# Adjusting the biaxial strain in its plane to set the film height of ZrTeSe (single layer)

Using SevenNet-0 in SevenNet 0.13.0, we seek the biaxial strain in its plane for which the film height of ZrTeSe (single layer) comes to 3.50 Å, allowing a tolerance of 0.01 Å. Runs were possible at -3, -1.5, 0, +1.5 and +3 % and at no other settings, which limits the question to these points.

We begin at 0 %, which yields 3.38 Å.

Since the value is too low and one point gives no direction, we try -3 % next, which yields 3.50 Å. The result falls within the tolerance, which ends the search after two runs.